Target: band gap = 3.06 eV ± 0.20 eV. Candidates: 13 crystals of space group R-3c. Method: LDA in VASP, one candidate per run. Values of formation energy for the candidates, from earlier calculations:

```json
[
  {"candidate": "YCoO3", "formation energy (eV/atom)": -2.699},
  {"candidate": "Cu2Cl3", "formation energy (eV/atom)": -0.635},
  {"candidate": "W2Pb3O9", "formation energy (eV/atom)": -2.015},
  {"candidate": "LaGaO3", "formation energy (eV/atom)": -3.112},
  {"candidate": "Cu5Mo", "formation energy (eV/atom)": 0.295},
  {"candidate": "Al2O3", "formation energy (eV/atom)": -3.492},
  {"candidate": "LaCoO3", "formation energy (eV/atom)": -2.672},
  {"candidate": "LaScO3", "formation energy (eV/atom)": -3.923},
  {"candidate": "Na2Cl3", "formation energy (eV/atom)": -1.378},
  {"candidate": "LaYO3", "formation energy (eV/atom)": -3.814},
  {"candidate": "Ba3NaBiO6", "formation energy (eV/atom)": -2.412},
  {"candidate": "YAlO3", "formation energy (eV/atom)": -3.784},
  {"candidate": "Sr3CdIrO6", "formation energy (eV/atom)": -2.361}
]
```

Rule from earlier results, limited to crystals of space group R-3c: a higher formation energy mostly goes with a smaller band gap. This rule guides the choice.

Starting with Cu5Mo, the calculated band gap is 0.00 eV.

The result falls short of the target. The next candidate has a lower formation energy: Na2Cl3 (−1.378 eV/atom), giving 0.00 eV.

The value is below the target, which calls for a lower formation energy. LaGaO3, at −3.112 eV/atom, gives 3.96 eV.

A straight line through the last two results puts the target at a formation energy of about −2.718 eV/atom. Of the crystals left, YCoO3 comes nearest, with −2.699 eV/atom, and gives 0.20 eV.

The search ends without a result. From the results so far and the rule that guided the search, the wanted crystal should have a formation energy between −3.112 eV/atom and −2.699 eV/atom. No untried candidate lies in this range. The closest result is that of LaGaO3, 3.96 eV.